The question is which biaxial strain in the (100) plane brings the density of states near the Fermi level of RuCS (Pmn2_1) to 0.28 states/eV per atom, within 0.01 states/eV per atom. Each run uses PBEsol in SIESTA 5.4.2. Structural relaxation used a different method, PBE. Available settings for runs: -3.6, -2.4, -1.2 and 0 %, and none in between.

A first calculation at 0 % yields 0.21 states/eV per atom.

The first run sat at the edge of the settings and fell short. Only one side is left to try. −1.2 % comes next and yields 0.24 states/eV per atom.

The last two runs, joined by a straight line, point to about −2.8 %. −2.4 % is the closest available and gives 0.28 states/eV per atom.

This is within tolerance of the target, 0.28 states/eV per atom, and the search ends after three runs.